The question is which of 11 point defects in crystals that contain phosphorus has a maximum gap near the Fermi level of 1.38 eV, within 0.08 eV. I calculated the maximum gap near the Fermi level one candidate at a time with GFN1-xTB in tblite 0.8.0.

Earlier calculations give the change in volume per atom of each candidate, listed in the table below.

```json
[
  {"candidate": "B3AsP2", "crystal structure": "Imm2", "defect": "Sn-doped, cell of 30 atoms", "change in volume (%)": 1.30},
  {"candidate": "B5As2P3", "crystal structure": "Imm2", "defect": "6.67% S", "change in volume (%)": -0.17},
  {"candidate": "B6PN5", "crystal structure": "P31m", "defect": "16.7% C", "change in volume (%)": -1.99},
  {"candidate": "B6P5N", "crystal structure": "Cm", "defect": "20% S", "change in volume (%)": 0.35},
  {"candidate": "B3As2P", "crystal structure": "Imm2", "defect": "Ge-doped, cell of 30 atoms", "change in volume (%)": 0.76},
  {"candidate": "B2PN", "crystal structure": "P-4m2", "defect": "C-doped, cell of 32 atoms", "change in volume (%)": -4.21},
  {"candidate": "B6AsP5", "crystal structure": "Cm", "defect": "C-doped, cell of 36 atoms", "change in volume (%)": -3.18},
  {"candidate": "GaB4P2N3", "crystal structure": "R3m", "defect": "Zn-doped, cell of 40 atoms", "change in volume (%)": -0.22},
  {"candidate": "BP", "crystal structure": "wurtzite", "defect": "Se-doped, cell of 36 atoms", "change in volume (%)": 1.86},
  {"candidate": "GaB4P5", "crystal structure": "Cm", "defect": "Se-doped, cell of 30 atoms", "change in volume (%)": 1.84},
  {"candidate": "B4P3N", "crystal structure": "P-43m", "defect": "Se-doped, cell of 32 atoms", "change in volume (%)": 1.04}
]
```

Earlier results for point defects in crystals that contain phosphorus suggest that the maximum gap near the Fermi level is mostly smaller when the change in volume per atom is larger. That guided my choice. I started with C-doped B6AsP5, which gives 1.86 eV. Since the value is too high, the next choice is B6PN5 with 16.7% C, whose change in volume per atom is larger at -1.99 %. The result is 5.64 eV. That result for B6PN5 with 16.7% C goes against the trend, so the change in volume per atom alone doesn't decide it. I continued from this point. With the value too high, the next candidate is Se-doped BP, with a larger change in volume per atom (1.86 %). It yields 1.43 eV. So this crystal is the answer, after three runs.